**Determination of the thickness of a film with (110) faces that yields a prescribed band gap in ZnS (zinc blende)**

The thickness of a film with (110) faces at which the band gap of ZnS (zinc blende) reaches 2.57 eV, within 0.01 eV, is sought here by calculations with RPBE in GPAW 26.7.0. The calculations were carried out on structures that had already been relaxed with PBE. The settings considered here are restricted to 3.8, 5.8, 7.7 and 9.6 Å.

The first run, at 7.7 Å, yields 2.55 eV. Since the value is too low and the direction of change is not yet known, a second calculation is carried out at 9.6 Å, yielding 2.48 eV.

The last step went in the wrong direction, so 3.8 Å, on the other side, is tried next. It gives 3.15 eV. Since the target is bracketed by the runs at 3.8 Å and 7.7 Å, an intermediate setting, 5.8 Å, is chosen. It yields 2.57 eV. With this value, the target of 2.57 eV is met within the tolerance, so the search was ended after four runs.